The aim is a mean nearest-neighbour distance of 2.6455 Å for In2SbP (P3m1), with a tolerance of 0.0030 Å. The required share of P replaced by As is located by a series of PET-OMAD-S calculations in UPET 0.3.1. The settings considered here are restricted to 0, 25, 50, 75 and 100 %.

The first run, at 100 %, yields 2.6890 Å. The first calculation used the setting at one end of the range and gave a value above the target. The search was accordingly restricted to the remaining side, where 50 % yielded 2.6443 Å. The target is thus reached within the tolerance, and the search was completed after two runs. Interpolated between the calculated points, exactly 2.6455 Å would be obtained at approximately 51.3 %.